Among 10 crystals with the Heusler structure, one with an elastic constant C11 of 261 GPa, within 10 GPa, is sought. The elastic constant C11 is calculated for one candidate after another with PBE in the unnamed plane-wave code. Values of the volume per atom, obtained in earlier calculations, are given for each candidate in the following table.

```
candidate  volume per atom (Å³)
TiCo2Mo                  13.492
TiAl2Ni                  14.198
MnCo2Si                  11.141
VNi2Sn                   13.838
NbWMo2                   16.343
ZnCd2Ag                  19.077
ZnCu2Ag                  14.068
MnNi2Sn                  13.899
TiMn2Mo                  13.163
Ni2AuSn                  14.920
```

It is known from earlier results for crystals with the Heusler structure that the elastic constant C11 is mostly lower when the volume per atom is larger. The search is directed accordingly.

The first candidate is Ni2AuSn, for which an elastic constant C11 of 156 GPa is obtained. Too low a value is obtained, so the search moves to a smaller volume per atom. For TiCo2Mo, with 13.492 Å³, the result is 258 GPa. This crystal is therefore the one sought, and the search is ended.